This memo sets out a search for the pressure giving MgO (rock salt) a volume per atom of 9.29 Å³ within 0.01 Å³, using PBE calculations in VASP. For this study, calculations are possible at 0, 1.5, 3 and 4.5 GPa and at no other setting.

A first calculation at 0 GPa yields 9.56 Å³. The value so far is too high. Since pressure lowers the volume per atom, the next setting is 3 GPa, on the side this indicates. It gives 9.38 Å³. Drawing a straight line through the two most recent results puts the target near 4.5 GPa. At 4.5 GPa, the closest available setting, the result is 9.30 Å³. That lies within tolerance, and no further runs are needed.

The following table summarises every run, in the sequence in which each was made.

| pressure (GPa) | volume per atom (Å³) |
|---|---|
| 0 | 9.56 |
| 3 | 9.38 |
| 4.5 | 9.30 |